Which of 10 crystals that contain gallium has an effective electron mass of 0.109 mₑ, within 0.010 mₑ? The effective electron mass is calculated with PBE in Quantum ESPRESSO 7.5, one candidate at a time.

For each candidate, the minimum direct gap is already available from earlier work. The table lists them.

| candidate | minimum direct gap (eV) |
|---|---|
| AlGa4P5 (I-4) | 1.9 |
| AlGa2P2N (Imm2) | 0.4 |
| GaInBi2O6 (P-6m2) | 1.9 |
| GaBO3 (R-3c) | 3.8 |
| Ga3PO7 (R3m) | 3.1 |
| LiGaO2 (Pna2_1) | 3.2 |
| AlGaS3 (R-3) | 1.5 |
| Ga3InP4 (R3m) | 0.9 |
| AlGaO3 (Cm) | 3.1 |
| YSc2GaN4 (I-4m2) | 0.7 |

In previous results for crystals that contain gallium, the effective electron mass is mostly larger when the minimum direct gap is larger. That trend guides which candidate to try. First calculated: AlGa4P5, giving 0.339 mₑ. That is above the target, so the next candidate has a smaller minimum direct gap: AlGa2P2N, at 0.4 eV. It gives 0.103 mₑ. That matches the target 0.109 mₑ within the tolerance, and the search ends after two runs.